## Determination of the biaxial strain in the (0001) plane at which Ta3Nb2C5 (R-3m) attains a prescribed mean nearest-neighbour distance

The following question is considered: at which biaxial strain in the (0001) plane is a mean nearest-neighbour distance of 2.236 Å obtained for Ta3Nb2C5 (R-3m), within 0.001 Å? It is answered by calculations with PET-MAD-S 1.6 in UPET. The settings open to calculation are restricted to -1, -0.5, 0, +0.5 and +1 %.

A value of 2.233 Å results from the first run, at 0 %.

Because the current result is too low and stretching a crystal usually moves its atoms apart, the search proceeds to +0.5 %. The value found there is 2.237 Å.

With this result the target of 2.236 Å is reached within the tolerance, and the search is ended.